Which of 13 films with (100) faces reaches an ionisation energy of 3.665 eV, within 0.100 eV? Each candidate is calculated in turn with PBE in VASP.

The table below lists the band gap of every candidate, taken from earlier calculations.

\begin{tabular}{lrrr}
\hline
candidate & crystal structure & film & band gap (eV) \\
\hline
BaGaCuP2(100) & I-4m2 & 7.9 Å & 0.3 \\
MgZn3Cd2O6(100) & C2 & 10.1 Å & 1.0 \\
NbGaO4(100) & Cmmm & 13.1 Å & 1.2 \\
LaLuS3(100) & P2\_1/m & 6.9 Å & 2.3 \\
Al10Ga5As9P6(100) & – & 10 Å, P at the surface & 0.9 \\
KLaHf2O6(100) & Imm2 & 5.9 Å & 3.4 \\
La4S3N2(100) & Pnnm & 10.2 Å & 1.1 \\
BaZnPF(100) & P4/nmm & 6.3 Å & 0.8 \\
Al2GaIn2Sb5(100) & Imm2 & 9.1 Å & 0.8 \\
CdSO4(100) & Pmn2\_1 & 13.2 Å & 2.7 \\
Na5Br4Cl(100) & I4/mmm & 8.4 Å & 3.6 \\
ScInO3(100) & C2/m & 11.6 Å & 1.9 \\
Sr4Sb2O(100) & I4/mmm & 5.0 Å & 0.8 \\
\hline
\end{tabular}

In films with (100) faces, as earlier results show, the ionisation energy mostly rises with the band gap, being higher where the band gap is larger, and the choice follows this.

1. The search starts with KLaHf2O6(100), which gives 5.262 eV.
2. Too high. Moving to a smaller band gap, the next candidate is LaLuS3(100) (2.3 eV), which gives 5.436 eV.
3. Contrary to the rule of thumb, LaLuS3(100) lies further from the target, which shows that the band gap does not decide alone. The search continues. Since the result is too high, Al10Ga5As9P6(100) is taken next, with its smaller band gap of 0.9 eV. It gives 5.318 eV.
4. Since the result lies above the target, the next candidate should have a smaller band gap. The choice is BaZnPF(100) (0.8 eV), giving 3.718 eV.

This crystal is therefore the one sought, found after four runs.